Among 9 crystals that contain tantalum, the search looks for one with a bulk modulus of 346.8 GPa, within 3.0 GPa. Each candidate is calculated separately with PET-OMat-S in UPET.

The following table lists the formation energy for each candidate, taken from earlier calculations.

| candidate | structure | formation energy (eV/atom) |
|---|---|---|
| TaMo2CN2 | Cm | −0.5912 |
| HfTa2Si6 | C222 | −0.4530 |
| Ta2NbC3 | P-6m2 | −0.4293 |
| ScTaMo4 | F-43m | −0.0249 |
| TiTa2NbCo8 | P3m1 | −0.2296 |
| TaFeNiPt | P4mm | −0.2349 |
| TaNi6Ir2Si3 | Pm | −0.4520 |
| TaVMo8Si3Ge3 | C2 | −0.2898 |
| TaAl2Co | I4/mmm | −0.0929 |

Among crystals that contain tantalum, a higher formation energy mostly goes with a lower bulk modulus, according to earlier results. This guides the choice of candidates.

The search starts with TaFeNiPt, which gives 192.8 GPa.

With the value too low, TaMo2CN2 follows, with a lower formation energy of −0.5912 eV/atom. It yields 347.6 GPa.

This crystal is the one that was looked for, and the search ends after two runs.